The task here is to find the thickness of a film with (110) faces at which MgO (zinc blende) has an electron affinity of 2.458 eV, allowing 0.005 eV either way. The calculations use PBE in GPAW. The crystal structures used here had already been relaxed with LDA. For this question, I am limited to 6.4, 8, 9.6 and 11.2 Å.

At 9.6 Å the calculation gives 2.485 eV. That is too high, and a single run does not tell me which way to go, so I make a second run at 6.4 Å. It gives 2.559 eV. The last step went the wrong way, so I try 11.2 Å, on the other side. It gives 2.459 eV. This result lies within the tolerance of the target value, so no further run is needed.